WC calculations in GPAW 26.7.0 are run one candidate at a time to find which of 10 crystals that contain indium has an effective hole mass of 0.164 mₑ, within 0.010 mₑ. Structures used here come from an earlier relaxation with r2SCAN. Each candidate's band gap, known from earlier calculations, is given in the following table.

| candidate | structure | band gap (eV) |
|---|---|---|
| Ga2InAsP2 | I-4m2 | 0.7 |
| Ga3InP4 | P3m1 | 0.8 |
| GaInP2 | P-4m2 | 0.9 |
| Al3In3WO12 | R3 | 2.8 |
| Ga3InN4 | P3m1 | 0.7 |
| Ga3In3AsP5 | P3m1 | 0.5 |
| InCu2BTe4 | I-4 | 0.6 |
| Sc3Al2InN6 | P-1 | 1.4 |
| AlInP2 | P-4m2 | 1.3 |
| NaIn2AgSe4 | I-4 | 0.6 |

Guiding the choice here is a trend from earlier results for crystals that contain indium, in which a larger band gap mostly comes with a larger effective hole mass.

1. First, Al3In3WO12 is calculated, giving 7.245 mₑ.
2. InCu2BTe4 follows, as its band gap of 0.6 eV is smaller and the last result was too high. The result is 0.148 mₑ.
3. Since the result is too low, Ga2InAsP2 is chosen for its larger band gap (0.7 eV). It gives 0.121 mₑ.
4. The result for Ga2InAsP2 moved away from the target, against the rule of thumb, so band gap is not all that counts. The search goes on. Since the result is too low, GaInP2 is chosen for its larger band gap (0.9 eV). It gives 0.158 mₑ.

The search is complete, since this crystal's result is within the tolerance.